### The lattice parameter a of SrTiO3 (cubic perovskite) as a function of pressure

We look for the pressure at which the lattice parameter a of SrTiO3 (cubic perovskite) reaches 3.86 Å, within 0.01 Å, using rigid-ion Morse in LAMMPS. We can run at 0, 5, 10 and 20 GPa only.

At 0 GPa, the first result is 3.92 Å. The value so far is too high. Since pressure usually shortens the lattice parameters, the next run uses 5 GPa, which gives 3.89 Å. Next, a linear estimate: about 10.0 GPa. The nearest available setting is 10 GPa, and it gives 3.85 Å. That is close enough to the target of 3.86 Å, and the search stops here.